This section determines the biaxial strain in the (0001) plane for which the in-plane stress of WS2 (R3m) is -7.5 GPa within 0.7 GPa. All runs use rev-vdW-DF2 in Quantum ESPRESSO. Runs are available at -2.4, -1.2, +1.2 and +2.4 % and at no intermediate or further settings.

At -1.2 %, the first calculation gives -3.6 GPa. It is known that more stretching needs more tensile stress. With the current value too high, this points to -2.4 % as the next setting. The run gave -7.6 GPa. This meets the target within the tolerance. The search stops here, with two runs made in total.